The aim is to find the strain along [1-100] under uniaxial stress at which the volume per atom of NaAlO2 (R-3m) reaches 9.42 Å³, within 0.01 Å³. This is determined from PBEsol calculations in the unnamed plane-wave code. Only the following settings can be computed: -1, -0.5, 0, +0.5 and +1 %.

Starting at 0 %, the result is 9.47 Å³.

The last result is too high. Given that stretching a crystal usually gives it more volume, the search moves to −0.5 %. This setting yields 9.45 Å³.

The linear estimate from the last two runs is about −1.25 %. The closest setting that can be run is −1 %, and it gives 9.42 Å³.

The result lies close enough to the target of 9.42 Å³, so no further run is needed.

Runs described in this section are collected below in the order they were carried out.

| strain (%) | volume per atom (Å³) |
|---|---|
| 0 | 9.47 |
| −0.5 | 9.45 |
| −1 | 9.42 |